I want the minimum direct gap of AlInO3 (R3m) to come to 2.559 eV, within 0.008 eV, and I search for the biaxial strain in the (11-20) plane that achieves this with PBEsol calculations in VASP 6.6.1. I can only run the calculations at -3, -2, -1 and 0 %, so the answer must be picked from these settings.

I begin with 0 %, which yields 2.396 eV. Because the first setting was already the last one available in its direction, a value that is too low leaves me with one side to search. I pick -1 % and obtain 2.457 eV. Drawing a straight line through the last two results, I expect the target near -2.7 %. I run the closest available setting, -3 %, and get 2.559 eV. This is within the tolerance of the target, so I stop here after three runs.